To find which of 12 crystals of space group C2/m has a formation energy of -2.0443 eV/atom within 0.0900 eV/atom, candidates are calculated singly with PBEsol in VASP.

For each candidate, the mean nearest-neighbour distance is known from earlier calculations:

| candidate | mean nearest-neighbour distance (Å) |
|---|---|
| Hf3Ti2MoN6 | 2.16 |
| SrZrAl8 | 2.73 |
| HfSi2Ge4SnO16 | 1.87 |
| FeCo2Pd | 2.49 |
| Li3Cu2Cl5 | 2.31 |
| GdAlO3 | 1.92 |
| Al6In | 2.85 |
| ZrTi5N6 | 2.09 |
| V2Mn2O7 | 1.80 |
| VW3O8 | 1.96 |
| Mg5ZnS6 | 2.56 |
| Al3Cu3Ag2 | 2.55 |

The choice among crystals of space group C2/m is guided by earlier results. Within crystals of space group C2/m, a larger mean nearest-neighbour distance mostly comes with a higher formation energy. SrZrAl8 comes first and gives a formation energy of -0.1326 eV/atom. With the value too high, the next candidate is Hf3Ti2MoN6, with a smaller mean nearest-neighbour distance (2.16 Å). It yields -1.6952 eV/atom. A linear estimate from the last two results gives a mean nearest-neighbour distance of about 2.03 Å. Of the remaining candidates, ZrTi5N6 (2.09 Å) is closest. It yields -1.9241 eV/atom. A straight line through the last two results puts the target at a mean nearest-neighbour distance of about 2.05 Å. VW3O8 comes nearest among those left, at 1.96 Å, and gives -2.1017 eV/atom. This is the crystal sought. The search took four runs.